The mean nearest-neighbour distance of La2AlGaO6 (P4/mmm) depends on the pressure. Which pressure gives 2.026 Å, within 0.001 Å? PBEsol calculations in VASP are used to find out. Runs are available only at 0, 2.5, 5 and 7.5 GPa.

First run: 5 GPa, giving 2.033 Å.

The value is too high, and pressure usually brings the atoms closer together. So 7.5 GPa comes next. It gives 2.026 Å. This meets the target of 2.026 Å. No further runs.